## Determination of the strain along [0001] under uniaxial stress that gives Y4CdAs4S (R3m) a prescribed mean nearest-neighbour distance

The aim is to establish the strain along [0001] under uniaxial stress for which the mean nearest-neighbour distance of Y4CdAs4S (R3m) lies within 0.0004 Å of 2.7143 Å. To this end, runs at several settings were made with PBE in VASP 6.6.1. Calculations can be performed only at the following settings: -1, 0, +1 and +2 %.

The initial run is made at 0 %. It gives 2.7168 Å.

At this stage the result is too high. It is known that stretching a crystal usually moves its atoms apart, and the search therefore moves to -1 %, where the value is 2.7145 Å.

This value lies within the tolerance, so no further runs are needed.